## Tuning the minimum direct gap of CsPbHCO3 (P-6m2) by pressure

Calculations with GLLB-SC in GPAW are used to find the pressure at which CsPbHCO3 (P-6m2) attains a minimum direct gap of 2.56 eV, to within 0.02 eV. Before these calculations, the structures had been relaxed using r2SCAN. Runs can be carried out at 0, 1.5, 3 and 4.5 GPa, and at no other setting.

A first calculation at 3 GPa yields 2.69 eV. The value is above the target, but one result cannot show how the setting should change. A second run at 4.5 GPa gives 2.56 eV. This satisfies the tolerance, which concludes the search.